**Share of C replaced by Ge required for a target lattice parameter c of SiC (wurtzite)**

Target: a lattice parameter c of 6.18 Å for SiC (wurtzite), within 0.07 Å, set by share of C replaced by Ge. Runs use PBEsol in GPAW. Calculations are available only at 0, 33.3, 66.7, 83.3 and 100 %.

First run: 66.7 %, with 5.91 Å. Too low, with no direction known from one run. A second run at 100 % gives 6.46 Å. The last two runs, joined by a straight line, reach the target at about 83 %. The run at 83.3 %, the nearest setting, yields 6.21 Å. This meets the target within the tolerance, and no further runs are needed.